For AlGaInP3 (Cm), the question was at which biaxial strain in the (100) plane its in-plane stress would equal 1.8 GPa, within 0.2 GPa. It was answered with PBEsol calculations run in VASP. No runs were possible at settings other than -1.6, -0.8, +0.8 and +1.6 %.

A first run was made at +0.8 %, giving 1.3 GPa. At this point the result was too low. It is known that more stretching needs more tensile stress, so the search moved to +1.6 %. This gave 2.5 GPa. No setting met the target. The target of 1.8 GPa lay between the results for the neighbouring settings +0.8 % and +1.6 %, but neither result was within the tolerance. The closest was +0.8 %, with 1.3 GPa. A straight line between the two results reaches the target at about +1.13 %.